The question is which of 12 crystals that contain carbon reaches a minimum direct gap of 2.16 eV, with a tolerance of 0.20 eV. r2SCAN calculations in VASP test one candidate at a time.

Earlier calculations supply the mean nearest-neighbour distance for all candidates, which are listed here.

| candidate | structure | mean nearest-neighbour distance (Å) |
|---|---|---|
| SiC | Iba2 | 1.7583 |
| CsAlC2O6 | R-3 | 1.5238 |
| Ge4SnC | P2_1 | 2.1900 |
| SiCO4 | I4_1md | 1.4106 |
| SnCO4 | P321 | 1.6108 |
| AlInCO | P6_3mc | 1.9737 |
| Cd4CF4 | I4/mmm | 2.2770 |
| LiCSN | P6_3mc | 1.4765 |
| CaCO3 | Pnma | 1.5040 |
| SiSn5C6 | P31m | 2.0529 |
| GeCO4 | I-4 | 1.4537 |
| CaCN2 | R-3m | 1.5388 |

For crystals that contain carbon, earlier results show that the minimum direct gap is mostly smaller when the mean nearest-neighbour distance is larger, so the next candidate is chosen with that in mind.

First up is SiSn5C6, with a result of 1.73 eV. That is too low, so a crystal with a smaller mean nearest-neighbour distance comes next: AlInCO, with 1.9737 Å. It gives 0.71 eV. AlInCO goes the wrong way, which shows that mean nearest-neighbour distance is not all that matters. The search continues from here. Since the value is too low, SiC follows, with its smaller mean nearest-neighbour distance of 1.7583 Å. The result is 2.18 eV. Its result matches the target of 2.16 eV within the tolerance, and the search stops after three runs.